Among 13 crystals of two elements, a crystal with a Young's modulus of 73.30 GPa within 5.00 GPa is sought. The candidates are calculated one after another with SevenNet-0 in SevenNet.

As a starting point, the mean nearest-neighbour distance of each candidate, as determined in earlier calculations, is shown below.

| candidate | mean nearest-neighbour distance (Å) |
|---|---|
| Si3Ge (R3m) | 2.38 |
| Co3Pd (Cu3Au type) | 2.58 |
| MgAg (CsCl type) | 2.89 |
| YIn3 (Cu3Au type) | 3.29 |
| Pd4B3 (C2/c) | 2.09 |
| RhSb3 (Im-3) | 2.65 |
| Ni3Cu5 (P2/m) | 2.50 |
| CoSi (P2_13) | 2.31 |
| SiO2 (Pna2_1) | 1.62 |
| Nb3Co (Pm-3n) | 2.61 |
| Cu4Ag5 (I4/mmm) | 2.64 |
| CoAg2 (CdI2 type) | 2.73 |
| Na2Zn (I4/mcm) | 2.99 |

For crystals of two elements, it is known from earlier results that the Young's modulus is mostly lower where the mean nearest-neighbour distance is larger. This relation served as a guide in the search.

A value of 102.28 GPa is found for the first candidate, Si3Ge.

This result is too high, so a crystal with a larger mean nearest-neighbour distance is taken next: Nb3Co, with a mean nearest-neighbour distance of 2.61 Å. It gives 137.18 GPa.

The value for Nb3Co does not follow the rule of thumb and lies further from the target. Other factors besides the mean nearest-neighbour distance must therefore play a role, and the search goes on. To lower the result, a crystal with a larger mean nearest-neighbour distance is selected: MgAg (2.89 Å). Its calculation yields 33.47 GPa.

A straight-line estimate through the latest two results gives a mean nearest-neighbour distance of about 2.78 Å. Of the candidates not yet calculated, CoAg2 lies nearest, at 2.73 Å, and yields 76.62 GPa.

This crystal meets the target within the tolerance and is thus the one being looked for.